Let us find the biaxial strain in the (001) plane at which Li2SiO3 (Cmc2_1) reaches a band gap of 6.144 eV, to within 0.010 eV. We try settings one at a time, calculating each with Quantum ESPRESSO 7.5 at the rSCAN level. All crystal structures were first relaxed with r2SCAN, and the calculations were then done on those structures. Keep in mind that results can be obtained for -3.6, -2.4, -1.2 and 0 % only, so those are the settings we can check.

Run one is at 0 % and yields 5.957 eV. We began at one end of the range and got a value below the target. The search can only continue in one direction now. Trying −1.2 % gives 6.057 eV.

From the last two results, a straight line suggests about −2.2 %. So we try −2.4 %, the nearest available setting. The result is 6.149 eV. This is within the tolerance, so the search ends here.